Using MACE 0.3.16 with MACE-MPA-0, we look for the biaxial strain in the (0001) plane at which the density of Mn3Sn (P6_3/mmc) comes to 8.27 g/cm³, to within 0.02 g/cm³. Runs are possible only at -1, -0.5, 0, +0.5 and +1 %.

First run: 0 %, giving 8.46 g/cm³. It is known that stretching a crystal usually lowers its density. With the current value too high, that points to +0.5 %, and the run there gives 8.39 g/cm³. From the last two results, a straight line suggests roughly +1.36 %. The nearest choice is +1 %, which gives 8.27 g/cm³. The target of 8.27 g/cm³ is met within the tolerance, and the search is complete after three runs.